Which of these 13 crystals with the half-Heusler structure that contain tin has a shear modulus of 39.63 GPa? We accept anything within 2.00 GPa and check candidates one by one with PBEsol calculations in VASP.

We start from what earlier calculations tell us about the formation energy of each candidate:

| candidate | formation energy (eV/atom) |
|---|---|
| MgCuSn | -0.2044 |
| ScAgSn | -0.4950 |
| TaCoSn | -0.3420 |
| TiPtSn | -0.8601 |
| MgZnSn | -0.1265 |
| SnNF | -0.8133 |
| TiNiSn | -0.5937 |
| LiAlSn | -0.1975 |
| ScCuSn | -0.5926 |
| ZrPdSn | -0.8420 |
| LuZnSn | -0.3443 |
| InPtSn | -0.5151 |
| LuAuSn | -0.8391 |

Among crystals with the half-Heusler structure that contain tin, earlier results show that a higher formation energy mostly comes with a lower shear modulus. This guides which candidate we try next. Our first choice is TaCoSn, and we get 92.74 GPa. The result exceeds the target. The next choice, MgZnSn, has a higher formation energy of -0.1265 eV/atom and gives 25.11 GPa. If we draw a straight line through the last two points, the target sits near a formation energy of -0.1728 eV/atom. The nearest remaining candidate is LiAlSn, at -0.1975 eV/atom, which gives 32.90 GPa. A straight line through the last two results puts the target at a formation energy of about -0.2588 eV/atom. Of the crystals left, MgCuSn comes closest with -0.2044 eV/atom, and it gives 38.87 GPa. That matches the target of 39.63 GPa, and we can stop after four runs.